For InAlSb2 (P3m1), the shear strain between [11-20] and [0001] is varied until the minimum direct gap equals 1.07 eV within 0.01 eV. Each run is an HSE06@PBE calculation in GPAW 26.7.0. The crystal structures were relaxed beforehand with a different method, PBEsol. The accessible settings are limited to 0, +1.8, +3.6 and +5.4 %.

The search starts at 0 %, which gives 1.09 eV. First run at an extreme setting: value too high. Remaining settings are all on one side. Next run: +1.8 %, result 1.07 eV. The result meets the target of 1.07 eV within tolerance. The search ends after two runs.